The task is to find, among 11 crystals that contain barium, a crystal with an effective electron mass of 0.976 mₑ, within 0.030 mₑ. The effective electron mass is computed for one candidate after another, using PBEsol in VASP. All crystal structures had been optimized with PBE before the calculations. For each candidate, the minimum direct gap is known from earlier work. We list them here.

| candidate | structure | minimum direct gap (eV) |
|---|---|---|
| Ba3Ti2SnO9 | P4/mmm | 1.886 |
| BaCaCl2F2 | R-3m | 3.156 |
| BaSr3F8 | Pm-3m | 6.536 |
| BaLi4N2 | I4_1/amd | 0.970 |
| Ba7CaSn8O24 | Pm-3m | 0.417 |
| BaCaSn2O6 | P4/mmm | 0.901 |
| Ba3ZrSn2O9 | P-3m1 | 2.586 |
| BaSeS | Cc | 1.064 |
| BaCaZr2O6 | I-42m | 3.608 |
| Ba2CaTi3O9 | Amm2 | 2.657 |
| Ba2ZrPbO6 | P4/mmm | 1.535 |

Among crystals that contain barium, a larger minimum direct gap mostly goes with a larger effective electron mass. This is known from earlier results. It helps us choose the next candidate.

We start with BaLi4N2. The calculation gives 0.281 mₑ.

The result falls short of the target. The next candidate should have a larger minimum direct gap. We take BaCaZr2O6, whose minimum direct gap is 3.608 eV, and obtain 0.985 mₑ.

This lies within the tolerance. The search therefore stops at this crystal.